At what pressure does the lattice parameter b of HfSn3O8 (P2) equal 5.58 Å to within 0.01 Å? This is determined by r2SCAN calculations in VASP. Only the settings 0, 3, 6 and 12 GPa can be computed.

At 0 GPa the calculation yields 5.74 Å. It is known that pressure usually shortens the lattice parameters. With the present value too high, the next run uses 3 GPa and gives 5.70 Å. A straight line through the last two runs reaches the target at about 12.0 GPa. The nearest available setting is 12 GPa, which gives 5.59 Å. With this result the target of 5.58 Å is reached within the tolerance, and the search stops.

The runs are summarized in the following table, in chronological order.

| pressure (GPa) | b (Å) |
|---|---|
| 0 | 5.74 |
| 3 | 5.70 |
| 12 | 5.59 |